# Selection of a crystal by effective electron mass from crystals of space group Imm2

The task was to identify which of 10 crystals of space group Imm2 has an effective electron mass of 1.137 mₑ within 0.040 mₑ. The effective electron mass was computed successively for individual candidates with LDA in SIESTA. All structures used here were relaxed beforehand with PBE. Earlier calculations provide the minimum direct gap for all candidates, as summarised below.

| candidate | minimum direct gap (eV) |
|---|---|
| Ga7AsP6 | 1.239 |
| Al3SbAs2 | 1.121 |
| MgCdSn2O4 | 1.350 |
| ScAlInN3 | 1.809 |
| ZnCdSn2O4 | 1.322 |
| Al2GaP2N | 0.506 |
| SrHfAl2O6 | 3.879 |
| Hf3Ti3N8 | 0.887 |
| ZnCd4Te5 | 0.490 |
| MgCd3HgTe5 | 0.422 |

For crystals of space group Imm2, earlier results indicate that the effective electron mass is mostly larger where the minimum direct gap is larger. The search made use of this relation.

We began with MgCd3HgTe5, for which the effective electron mass is 0.043 mₑ.

Since the result is too low, ScAlInN3, whose minimum direct gap is larger at 1.809 eV, was calculated next, giving 0.508 mₑ.

Fitting a straight line to the last two points, the target corresponds to a minimum direct gap near 3.685 eV. SrHfAl2O6, at 3.879 eV, is the nearest candidate left and yields 1.157 mₑ.

With the tolerance met, this crystal is identified as the one sought.